## Setting the band gap of Al3AsP2 (P3m1) through the biaxial strain in the (10-10) plane

Calculations with PBEsol in VASP 6.6.1 are used to find the biaxial strain in the (10-10) plane that brings the band gap of Al3AsP2 (P3m1) to 1.06 eV, within 0.01 eV. Calculations are available only at the following settings: 0, +0.75, +1.5 and +2.25 %.

The first run, at +2.25 %, gives 0.98 eV.

A value that is too low at an extreme setting leaves one direction open. The search moves to +0.75 %, which gives 1.13 eV.

Drawing a straight line through the last two results puts the target near +1.45 %. At +1.5 %, the nearest setting, the value is 1.06 eV.

The value falls inside the tolerance around the target, 1.06 eV, and the search ends.